# Target lattice parameter a for AlGa (R-3m): search over share of Ga replaced by Tl

Using GPAW with PBEsol, we vary the share of Ga replaced by Tl for AlGa (R-3m) until its lattice parameter a comes to 2.993 Å, within 0.010 Å. Runs are possible only at 0, 25, 50, 75 and 100 %, so the answer is limited to these settings.

We start at 100 % and obtain 3.251 Å. Run one was made at the edge of the available settings. Its value was too high, which leaves settings on one side only. Setting 75 % comes next and gives 3.134 Å. A linear estimate from the last two runs puts the target near 45 %. We run at 50 %, the closest available setting, and obtain 3.000 Å. This is within the tolerance, so the search stops here.